We search for the strain along [010] under uniaxial stress that brings the Fermi velocity of Cr3Mo (Cmmm) to 4.72 ×10⁵ m/s, with a tolerance of 0.01 ×10⁵ m/s. Each run uses PBEsol in Quantum ESPRESSO 7.5. The choice of settings is limited to 0, +1, +2 and +3 %.

We start at 0 % and obtain 4.83 ×10⁵ m/s. The first result, taken at an end of the range, was too high. This leaves only one direction open. Running with +1 % gives 4.80 ×10⁵ m/s.

The linear estimate from the last two runs is about +3.7 %. We use the closest setting, +3 %, and get 4.62 ×10⁵ m/s. From the last two runs, a linear estimate gives roughly +1.9 %. The nearest setting is +2 %, with a result of 4.73 ×10⁵ m/s. The result lies within the tolerance, and the target of 4.72 ×10⁵ m/s is met after four runs.